# Finding the pressure that gives LaFeSi (P4/nmm) the wanted density

The task here is to find the pressure at which LaFeSi (P4/nmm) has a density of 6.856 g/cm³, allowing 0.050 g/cm³ either way. The calculations use PBEsol in VASP 6.6.1. For this question, I am limited to 0, 5, 10 and 15 GPa.

I start with a run at 0 GPa and obtain 6.441 g/cm³. My result is too low at this point. Since pressure raises the density, the next setting should be 10 GPa. It gives 7.190 g/cm³. Fitting a straight line through the two latest runs, I estimate 5.5 GPa. At 5 GPa, the closest setting available, the value is 6.868 g/cm³. With this I have reached 6.856 g/cm³ within the tolerance, after three runs in all.

The table below lists all the runs I have just described, in the order in which I made them.

| pressure (GPa) | density (g/cm³) |
|---|---|
| 0 | 6.441 |
| 10 | 7.190 |
| 5 | 6.868 |